The task is to find a crystal among 15 crystals of space group Cmmm whose transverse speed of sound is 3.715 km/s. A deviation of 0.060 km/s is allowed. We calculate one candidate after another with PBEsol in Quantum ESPRESSO 7.5. We already have the mean atomic mass of each candidate. The table shows these values.

| candidate | mean atomic mass (u) |
|---|---|
| SiGe2SnO8 | 35.0 |
| TaMo | 138.4 |
| HfGeO4 | 52.5 |
| ZrSiO4 | 30.6 |
| TiGeO4 | 30.7 |
| TiMo3 | 83.9 |
| ZrGeO4 | 38.0 |
| Y3InN4 | 54.7 |
| ZrGe2SnO8 | 40.3 |
| TaAl6W | 65.8 |
| NbAl | 59.9 |
| TiGe2SnO8 | 36.7 |
| ScAsO4 | 30.6 |
| MgCoF4 | 26.5 |
| YAlIn2N4 | 50.2 |

Earlier data on crystals of space group Cmmm help here. In these, the transverse speed of sound is mostly lower where the mean atomic mass is higher. This tells us which candidate to try. First comes TiGeO4. The calculated transverse speed of sound is 4.863 km/s. This is too high. So we pick a crystal with a higher mean atomic mass: TiMo3, with 83.9 u. It gives 3.255 km/s. The last two results give a linear estimate. The target should lie at a mean atomic mass of about 68.7 u. Among those left, TaAl6W is closest at 65.8 u. It yields 3.701 km/s. The value agrees with 3.715 km/s within the tolerance. So this crystal is the one we wanted.